Finding the biaxial strain in the (0001) plane that gives Ti3Nb3Al2C4 (P-3m1) the required density

Target: a density of 5.50 g/cm³ for Ti3Nb3Al2C4 (P-3m1), within 0.01 g/cm³. Setting varied: biaxial strain in the (0001) plane. Method: PBEsol in VASP. Only the settings -1, 0, +1 and +2 % can be used here, so any value in between has to be judged from these runs.

Starting at -1 %, we obtain 5.73 g/cm³.

The current value is too high, and stretching a crystal usually lowers its density. This points to 0 % as the next setting. The run gives 5.65 g/cm³.

From a linear estimate through the last two points, the target should be reached at roughly +1.9 %. Running at the nearest setting, +2 %, gives 5.50 g/cm³.

With 5.50 g/cm³ at +2 %, the value is close enough to 5.50 g/cm³, and the search ends.